Setting pressure for a target lattice parameter a in Rb2SeI3Cl3 (R3m)

The question is at which pressure the lattice parameter a of Rb2SeI3Cl3 (R3m) reaches 7.2475 Å, within 0.0300 Å. Calculations with PBEsol in VASP 6.6.1 answer it. Each run must use one of the settings 0, 2, 4 and 6 GPa.

Run one is at 0 GPa. It gives 7.7428 Å. The value so far is too high. It is known that pressure usually shortens the lattice parameters. The next setting is chosen on the side this points to. That setting is 4 GPa. It gives 7.2506 Å. This lies within the tolerance, and the search ends.